Calculations with PBEsol+D3 in SIESTA 5.4.2 seek the shear strain between [100] and [001] at which the band gap of Si4SnC5 (I-4m2) equals 0.951 eV, within 0.007 eV. Runs can be made at 0, +1.8, +3.6 and +5.4 % only.

A first calculation at 0 % yields 1.010 eV.

A result that is too high at an extreme setting leaves settings on one side only. The search therefore continued with +3.6 %. This run gave 0.947 eV.

The value is within the tolerance of the target, so the search stopped.